At which biaxial strain in the (0001) plane does the strain normal to the plane of Ta6C2N (P312) reach -0.6 %, within 0.2 %? MACE-MPA-0 calculations in MACE answer this. The entries for this crystal cover -1.5, -0.75, +0.75 and +1.5 % and no other settings.

Starting at -1.5 %, the run gives 1.5 %. So far the value is too high. It is known that a crystal that is stretched in a plane usually gets thinner across it. Accordingly +0.75 % is tried next and yields -0.7 %. This meets the target: at +0.75 % the result is -0.7 %, after two runs.